At which pressure does the lattice parameter b of Ca2OF2 (Cmmm) reach 13.044 Å, within 0.030 Å? Calculations with r2SCAN in VASP 6.6.1 answer the question. Calculations are available only at 0, 1.5, 3 and 4.5 GPa.

The calculation at 3 GPa, the first in the series, gives 12.859 Å. So far the value is too low. It is known that pressure usually shortens the lattice parameters, and this points to 0 GPa as the next setting. The calculation there gives 13.359 Å. On a straight line through the last two runs, the target falls at roughly 1.9 GPa. The next run is therefore at 1.5 GPa, which gives 13.052 Å. That is close enough to the target of 13.044 Å, and the search stops here.